Search among crystals that contain tellurium for a wanted bulk modulus

One candidate at a time, the bulk modulus is calculated with SevenNet-0 in SevenNet until one of 13 crystals that contain tellurium gives 34.27 GPa within 1.00 GPa. Known volume per atom per candidate, taken from previous calculations:

```
candidate    structure  volume per atom (Å³)
Sn2Te2SeS         C2/m                  30.3
ZnCd3Te3Se         R3m                  32.9
ZnCd4Te4Se         R3m                  33.7
Zn2HgTe2Se        P3m1                  29.8
Cd3PbTe4           R3m                  38.8
Hf2Te2SeS         C2/m                  28.0
YAgTeO             R3m                  20.8
Pb2TeSe           R-3m                  32.8
Be7HgTe8            Pm                  24.2
WTeO6           P4/mmm                  14.2
Mg2Hg2Te3Se       Pmm2                  33.9
Ge4Te3Se         Pm-3m                  26.2
Zn4TeSe3            Cm                  25.1
```

Guide for the search: in crystals that contain tellurium, earlier results pair a larger volume per atom mostly with a lower bulk modulus. Run 1: Pb2TeSe. Result 41.56 GPa. Since the value is above the target, Mg2Hg2Te3Se follows, with its larger volume per atom of 33.9 Å³. It gives 36.51 GPa. The result is too high. The next candidate is Cd3PbTe4, with a larger volume per atom of 38.8 Å³. It gives 31.59 GPa. Search ended without a match after three runs. From the results so far and the search rule, the wanted crystal should have a volume per atom between 33.9 Å³ and 38.8 Å³, but no untried candidate falls in that range. Closest result: Mg2Hg2Te3Se, at 36.51 GPa.